A crystal with an effective hole mass of 0.69 mₑ, within 0.10 mₑ, is sought among 13 crystals that contain yttrium. One candidate at a time is calculated with r2SCAN+rVV10 in VASP. The crystal structures had been relaxed beforehand with a different method, PBE.

Previous calculations give the minimum direct gap of all candidates. They are shown in the following table.

```
candidate  structure  minimum direct gap (eV)
LaYCr2O6          R3                    2.435
Y6ScInN8        C2/m                    1.111
YScAl2O6      P4/mmm                    2.441
LaY2ScO6          R3                    4.914
YIn4N5          I4/m                    1.036
YMg2NbO6          Cc                    3.962
YGa2N3         P-3m1                    1.842
YAlGa2N4          Pm                    2.364
YIn4N5          Immm                    0.377
Y3Sc2N5         R-3m                    1.056
YScN2         P4/mmm                    0.426
YAl4N5          I4/m                    3.326
LaYAl2O6      P4/mmm                    3.746
```

Among crystals that contain yttrium, a larger minimum direct gap mostly goes with a larger effective hole mass. This is known from earlier results. We use it to choose the next candidate.

The first calculation, for YAlGa2N4, gives 2.77 mₑ.

The value lies above the target. The next choice is YIn4N5 (Immm), with a smaller minimum direct gap of 0.377 eV. It gives 0.54 mₑ.

Drawing a straight line through the last two results gives a minimum direct gap near 0.511 eV. YScN2, with a minimum direct gap of 0.426 eV, is the nearest candidate left and yields 0.36 mₑ.

The value for YScN2 went the wrong way. This shows that the minimum direct gap is not the only factor. Since the value is too low, YIn4N5 (I4/m) is taken next for its larger minimum direct gap of 1.036 eV. The result is 0.58 mₑ.

A linear estimate from the last two results places the target near a minimum direct gap of 1.341 eV. The closest remaining candidate is Y6ScInN8, at 1.111 eV, which gives 0.56 mₑ.

Y6ScInN8 does not follow the rule of thumb, as its result moved away from the target. Other factors besides the minimum direct gap play a role. Since the value is too low, YGa2N3 is taken next for its larger minimum direct gap of 1.842 eV. The result is 0.71 mₑ.

This crystal is the one that was sought. Its value matches the target of 0.69 mₑ within the tolerance.